At which pressure does the density of Si (diamond) reach 2.336 g/cm³, within 0.004 g/cm³? We answer this with LAK calculations in VASP. Only the settings 0, 1, 2 and 4 GPa are available for runs.

A first run at 0 GPa returns 2.290 g/cm³. It is known that pressure raises the density. The value so far is too low, so the next run uses 1 GPa, with a result of 2.313 g/cm³. Fitting a straight line to the last two results puts the target near 2.0 GPa. The run at 2 GPa, the nearest setting, gives 2.336 g/cm³. The deviation from the target of 2.336 g/cm³ is within the tolerance, so no further runs are needed.